The task was to identify, among 15 crystals that contain scandium, a crystal with a maximum zone-centre phonon frequency without LO shift of 493.16 cm⁻¹ ± 20.00 cm⁻¹. I calculated candidates one by one using PBEsol in VASP.

Earlier calculations provide the mean nearest-neighbour distance for all candidates. I list them here.

```
candidate             mean nearest-neighbour distance (Å)
ScTaO4 (P2/c)                                        1.96
Sc3SnB (Pm-3m)                                       2.49
ScAlInN3 (I4mm)                                      2.08
Sc2Al2InN5 (C2/m)                                    2.10
Sc2TeS2 (Immm)                                       2.61
ScInO3 (P3m1)                                        2.11
La2ScAlO6 (I4/m)                                     2.03
ScAgTeS (I2_12_12_1)                                 2.54
ScAlO3 (R3m)                                         1.91
ScZnInO4 (R3m)                                       2.03
YSc2AlN4 (P4/mmm)                                    2.09
Cs2NaScCl6 (Fm-3m)                                   2.74
ScTaO4 (P-4m2)                                       2.02
ScBiTeO2 (I4mm)                                      2.39
Li2ScBiS4 (C2/m)                                     2.62
```

To choose among the candidates, I rely on earlier results for crystals that contain scandium, which show that those with a larger mean nearest-neighbour distance mostly have a lower maximum zone-centre phonon frequency without LO shift.

1. I began with ScAgTeS, whose maximum zone-centre phonon frequency without LO shift I calculated as 336.35 cm⁻¹.
2. Since the value falls short of the target, I took ScInO3, whose mean nearest-neighbour distance is smaller at 2.11 Å. The result was 559.53 cm⁻¹.
3. Since the value exceeds the target, I took ScBiTeO2, whose mean nearest-neighbour distance is larger at 2.39 Å. The result was 475.59 cm⁻¹.

With this result inside the tolerance, I have found the crystal, after three runs.